Let's search 15 crystals that contain vanadium for one whose shear modulus comes to 212.19 GPa, within 7.00 GPa, calculating one candidate at a time with PET-OMAD-S in UPET.

From earlier calculations we already know the formation energy of each candidate:

```
candidate	formation energy (eV/atom)
Hf3VAlSi3 (Pm)	-0.642
ZrTi2VSi4 (Pmmm)	-0.523
VMo3 (Cmmm)	-0.065
NbV5C3 (P31m)	-0.525
Na3VTe4 (P-43m)	-0.449
Sc3V3N8 (P-6)	-1.142
Ta2NbVC4 (Pmm2)	-0.601
TaNb2V2N5 (R3m)	-1.163
TaNb2VAs2P2 (Pmn2_1)	-0.844
VMo4 (Fmmm)	-0.052
VZn2InAs4 (I-4)	-0.020
TaNbVN3 (P3m1)	-1.328
TiVB2 (Amm2)	-0.900
Ta2VSi6 (C222)	-0.566
HfVSiGe (Pmm2)	-0.330
```

Because earlier results for crystals that contain vanadium show a higher formation energy mostly paired with a lower shear modulus, the formation energy guides which candidate to try.

We start with VMo4, whose shear modulus comes out as 85.47 GPa. This undershoots. The search turns to TiVB2, whose formation energy is lower at −0.900 eV/atom. The result is 186.38 GPa. A linear estimate from the last two results suggests a formation energy of roughly −1.117 eV/atom. The nearest remaining candidate is Sc3V3N8, with −1.142 eV/atom, and it gives 10.92 GPa. That didn't go as expected. With Sc3V3N8 we landed further from the target, so clearly the formation energy isn't all that matters. Since the value lies below the target, we turn to TaNbVN3, whose formation energy is lower at −1.328 eV/atom. It gives 208.47 GPa. So this is the crystal we were looking for.